### Picking one crystal from arsenic-doped crystals by its change in volume per atom

The question is which of 9 arsenic-doped crystals reaches a change in volume per atom of 1.129 %, within 0.050 %. Candidates are calculated one after another using r2SCAN+rVV10 in the unnamed plane-wave code. Known distance to the site's neighbours of the candidates, taken from earlier calculations:

```
candidate,crystal structure,defect,mean distance to neighbours (Å)
Co3Si,P6_3/mmc,"As-doped, cell of 24 atoms",2.451
CdSe,rock salt,"As-doped, cell of 54 atoms",2.786
Si6Ge3Sn,Imm2,"As-doped, cell of 30 atoms",2.453
BaSrTi2O6,R3m,"As-doped, cell of 30 atoms",2.432
Ge3Sn5,P-43m,"As-doped, cell of 32 atoms",2.723
GeTe,R3m,"As-doped, cell of 32 atoms",2.851
Si5Sn,P3m1,"As-doped, cell of 24 atoms",2.536
Co,hcp,"As-doped, cell of 36 atoms",2.507
HfSnSe2S2,P3m1,"As-doped, cell of 24 atoms",2.712
```

Guide for the choice: in earlier results for arsenic-doped crystals, distance to the site's neighbours and change in volume per atom mostly move in opposite directions, a larger distance to the site's neighbours with a smaller change in volume per atom.

Starting with As-doped HfSnSe2S2: -0.090 %.

Since the value is too low, As-doped Si5Sn is tried next for its smaller distance to the site's neighbours of 2.536 Å. It gives 0.392 %.

That is below the target, so the next candidate should have a smaller distance to the site's neighbours: As-doped Co, whose distance to the site's neighbours is 2.507 Å. It gives 1.148 %.

That matches the target of 1.129 % within the tolerance. Search done after three runs.